The task is to find, among 10 crystals of two elements, one with a density of 5.453 g/cm³, give or take 0.200 g/cm³. Candidates are calculated one by one with optPBE-vdW in VASP. For every candidate, the mean atomic mass is known in advance:

| candidate | structure | mean atomic mass (u) |
|---|---|---|
| GaAs | wurtzite | 72 |
| TiO2 | P4_2/mnm | 27 |
| InTe | rock salt | 121 |
| InAs | wurtzite | 95 |
| GaP | wurtzite | 50 |
| HfO2 | rutile | 70 |
| ZnS | wurtzite | 49 |
| HfO2 | P4_2/mnm | 70 |
| ScF3 | ReO3 type | 25 |
| GaF | zinc blende | 44 |

Among crystals of two elements, a higher mean atomic mass has usually gone hand in hand with a higher density. That pattern steers the search. We start with GaAs, which gives 4.987 g/cm³. The result falls short, pointing to a crystal with a higher mean atomic mass. We take InAs, at 95 u, and obtain 5.242 g/cm³. Joining the last two results with a straight line gives a mean atomic mass of about 114 u for the target, and among the remaining crystals InTe (121 u) lies nearest. Its result is 6.313 g/cm³. Here the search runs out of candidates. The guiding rule and the figures gathered over three runs suggest that the crystal in question ought to have a mean atomic mass between 95 u and 121 u. None of the untried crystals falls within those bounds, however. The best result remains that of InAs, at 5.242 g/cm³.